The task is to find the biaxial strain in the (001) plane at which Sr4P2O (I4/mmm) has a band gap of 1.10 eV, within 0.02 eV. The calculations use revPBE+D3(BJ) in VASP. The geometries come from an earlier relaxation with PBE. Results can be obtained at 0, +1.5, +3 and +4.5 % only.

The search begins at 0 %, which gives 1.28 eV. At the extreme setting of the first run, the value is too high. This leaves settings on one side only. The search moves to +3 %. It gives 1.13 eV. That moved toward the target but stopped short. A run further on, at +4.5 %, gives 1.05 eV. The target 1.10 eV is bracketed by two neighbouring settings, +3 % and +4.5 %. Both results lie outside the tolerance. So no setting is found. The closest is +3 %, which gives 1.13 eV. Linear interpolation suggests about +3.6 %.